## Screening crystals of space group R-3 by band gap

We have 13 crystals of space group R-3 and want one whose band gap is 1.630 eV, give or take 0.100 eV. We calculate the band gap for one candidate after another with LDA in GPAW. We don't relax the structures in these runs. That step uses r2SCAN, a different method, and happens first. We already know the mean atomic mass of every candidate, so we list it here:

| candidate | mean atomic mass (u) |
|---|---|
| CdTiO3 | 41.7 |
| TiZnBr6 | 74.1 |
| TiZnCl6 | 40.7 |
| RbAsF6 | 34.3 |
| VAgO3 | 41.4 |
| Al6MoO12 | 23.7 |
| PdPt3Te8 | 142.7 |
| La3Co2 | 106.9 |
| InTlB2O6 | 43.7 |
| KAuC2N2 | 48.0 |
| NaAuC2N2 | 45.3 |
| Li2MoGeS6 | 37.5 |
| ZnGeO3 | 37.2 |

We lean on a trend from earlier results. In crystals of space group R-3, the ones with a higher mean atomic mass mostly show a smaller band gap, and that tells us where to look. Our first calculation, for ZnGeO3, gives a band gap of 2.370 eV. That lands too high. We choose NaAuC2N2, which has a higher mean atomic mass of 45.3 u, and get 1.305 eV. We take a linear estimate through the last two results: a mean atomic mass of about 42.8 u. The best match left is InTlB2O6, at 43.7 u, which gives 1.591 eV. This crystal meets 1.630 eV, and we need to look no further.